**Mean nearest-neighbour distance of Al2PN (R3m) against share of Al replaced by In, aiming for a target value**

We want the share of Al replaced by In that brings the mean nearest-neighbour distance of Al2PN (R3m) to 2.015 Å, give or take 0.010 Å. Calculations with LDA, run in the unnamed plane-wave code, are used to find it. For reference, the available settings are 0, 25, 62.5, 75 and 100 %, and no others.

We begin at 62.5 %, which gives 2.093 Å. As the value is too high and a single run gives no direction, the next run is at 0 %. It comes out at 2.012 Å. Inside the tolerance, so no further runs are needed. Two runs in all.